Here we search for the share of Se replaced by Te that gives NbWSe4 (single layer) a mean nearest-neighbour distance of 2.6464 Å, within 0.0100 Å. Each run is a calculation with PBEsol in VASP. One practical point before we go on: calculations can be done only at 0, 37.5, 50, 75 and 100 %.

The calculation at 50 % comes first and gives 2.6045 Å. We are below the target, and one run is not enough to know the direction. So the next run is at 100 %, and it gives 2.7292 Å. A straight line through the last two runs reaches the target at about 67 %. The nearest setting available is 75 %, and it gives 2.6452 Å. We have hit the target of 2.6464 Å closely enough, so no more runs are needed. In total the search took three runs.

Here are all the runs from this walkthrough, shown in the order we ran them.

```json
[
  {"share replaced (%)": 50, "mean nearest-neighbour distance (Å)": 2.6045},
  {"share replaced (%)": 100, "mean nearest-neighbour distance (Å)": 2.7292},
  {"share replaced (%)": 75, "mean nearest-neighbour distance (Å)": 2.6452}
]
```